Using PBEsol in Quantum ESPRESSO, I search for the biaxial strain in the (0001) plane at which the phonon-limited electron mobility at 300 K normal to the strained plane of ZnBeTeSe (R3m) equals 987 cm²/(V s), within 10 cm²/(V s). Mobilities combine HSE06 bands (VASP) with GGA electron–phonon couplings (Quantum ESPRESSO). I can only run the calculation at the following settings: -3, -2, -1 and 0 %.

My first run is at 0 %. The result is 830 cm²/(V s).

Since I began at an extreme setting and the value was too low, every remaining candidate lies on one side of it. I therefore move to -1 % and obtain 883 cm²/(V s).

The linear estimate from the last two runs puts the target at about -3.0 %. The nearest setting I can use is -3 %, and there I get 1038 cm²/(V s).

A straight line through the last two runs reaches the target at about -2.3 %. The nearest setting available is -2 %, which gives 981 cm²/(V s).

That is close enough to the target of 987 cm²/(V s), and I stop after four runs.